At which strain along [110] under uniaxial stress does the density of LuNi2B2C (I4/mmm) reach 8.604 g/cm³, within 0.004 g/cm³? Calculations with MACE-MPA-0 in MACE 0.3.16 answer this. Calculations can be done at -0.75, 0, +0.75 and +1.5 % and at no other setting.

The first run, at 0 %, gives 8.577 g/cm³. It is known that stretching a crystal usually lowers its density. With the current value too low, the search continues at -0.75 %, which yields 8.607 g/cm³. With this value the target of 8.604 g/cm³ is met, and no further run is needed. To reach exactly 8.604 g/cm³, the setting would need to be about -0.675 %, as interpolation between runs shows.